The question was which of 10 crystals that contain indium has a minimum direct gap of 2.26 eV, within 0.10 eV. We calculated the minimum direct gap for one candidate at a time with r2SCAN+rVV10 in VASP 6.6.1. All calculations started from structures that had been relaxed with r2SCAN.

The table below gives the known mean atomic mass of each candidate.

```
candidate       structure  mean atomic mass (u)
YGaIn2O6            P-6m2                 48.43
Al2InSbAs2           Imm2                 73.40
ScInN2               P3m1                 46.95
AlIn3Sb4             P3m1                107.31
Cs3RbLi2In2F12        R3m                 47.78
Sc2Ga2InN5           Immm                 41.42
Mg3Sc2Al3InO12         Cm                 26.22
AlGaIn2O6              Cm                 42.23
AlInAsP            Pmn2_1                 61.92
Sc3GaInN5             R3m                 38.94
```

The choice followed earlier results for crystals that contain indium, in which a higher mean atomic mass was mostly accompanied by a smaller minimum direct gap. First calculated was Mg3Sc2Al3InO12, with a minimum direct gap of 4.39 eV. Too high. The next candidate, YGaIn2O6, had a higher mean atomic mass of 48.43 u and came out at 2.22 eV. The result was within the tolerance, and the search ended with this crystal.